### On the defect formation energy of selenium vacancies and the choice of a crystal with a set value

The question is which of 10 selenium vacancies has a defect formation energy of 3.69 eV, within 0.07 eV. The defect formation energy is calculated with rev-vdW-DF2 in VASP, one candidate at a time.

For each candidate, the maximum shift of a host atom had already been calculated. These values are as follows.

\begin{tabular}{lrrr}
\hline
candidate & crystal structure & defect & max. shift of a host atom (Å) \\
\hline
NbMoTeSe3 & P3m1 & Se vacancy (site 2 of 3), +0.8\% biaxial strain in the (0001) plane, cell of 23 atoms & 0.248 \\
W2Mo2Te5Se3 & P3m1 & Se vacancy (site 2 of 3), cell of 35 atoms & 0.039 \\
W4TeSe7 & P3m1 & Se vacancy (site 6 of 7), cell of 35 atoms & 0.086 \\
TaWTe2Se2 & P3m1 & Se vacancy (next to 3 W), cell of 23 atoms & 0.114 \\
Mo4Te4Se3S & Pm & Se vacancy (site 3 of 3), cell of 23 atoms & 0.057 \\
GeSb2Te2Se2 & R3m & Se vacancy (next to 3 Ge and 3 Sb), cell of 27 atoms & 0.153 \\
Nb2WMoSe8 & Pmm2 & Se vacancy (next to 2 Mo and 1 Nb), cell of 23 atoms & 0.171 \\
WTeSe & P-3m1 & Se vacancy, cell of 23 atoms & 0.136 \\
W3MoSe8 & Pmm2 & Se vacancy (site 3 of 4), cell of 23 atoms & 0.100 \\
Pt2SnSe6 & P-3m1 & Se vacancy (site 1 of 3), cell of 35 atoms & 0.129 \\
\hline
\end{tabular}

The choice was guided by earlier results for selenium vacancies, in which a larger maximum shift of a host atom usually accompanied a lower defect formation energy.

The search begins with the Se vacancy in WTeSe, which gives 3.39 eV.

Too low a value calls for a smaller maximum shift of a host atom, so the Se vacancy in W3MoSe8, with 0.100 Å, follows and gives 3.09 eV.

The outcome for the Se vacancy in W3MoSe8 runs counter to the expected trend, so the maximum shift of a host atom cannot be the sole guide. As the value is below the target, the Se vacancy in W2Mo2Te5Se3 is chosen next for its smaller maximum shift of a host atom of 0.039 Å, and it gives 3.67 eV.

Its result meets the target of 3.69 eV within the tolerance, which identifies it as the crystal sought.